Calculations with PBEsol in VASP, made one candidate at a time, are used to find which of 12 crystals of space group Cm reaches a minimum optical phonon frequency of 103.4 cm⁻¹, within 3.0 cm⁻¹.

For each candidate, the mean nearest-neighbour distance has already been calculated. Those values are as follows.

| candidate | mean nearest-neighbour distance (Å) |
|---|---|
| Bi3SbTe3S3 | 2.8108 |
| In2SiGeO7 | 1.7635 |
| Zn2Cd3Se2S3 | 2.4286 |
| Al2GaP2N | 2.0731 |
| Al2GaPN2 | 1.9825 |
| Ga2SbAs2P | 2.4143 |
| Al2GaInSb4 | 2.6724 |
| Al3Ga2As3P2 | 2.3919 |
| In4As2PN | 2.3842 |
| Zn3CdSe4 | 2.4662 |
| AlIn2SbAs2 | 2.5614 |
| Si2GeSn3N8 | 1.9156 |

The choice is guided by what earlier results show for crystals of space group Cm: those with a larger mean nearest-neighbour distance mostly have a lower minimum optical phonon frequency. The first candidate is In4As2PN, with a minimum optical phonon frequency of 30.9 cm⁻¹. That is too low, so the next candidate should have a smaller mean nearest-neighbour distance: Si2GeSn3N8, with 1.9156 Å. It gives 99.1 cm⁻¹. Since the value is below the target, a crystal with a smaller mean nearest-neighbour distance comes next. In2SiGeO7, whose mean nearest-neighbour distance is 1.7635 Å, yields 104.1 cm⁻¹. That settles it: this is the crystal that meets the target of 103.4 cm⁻¹.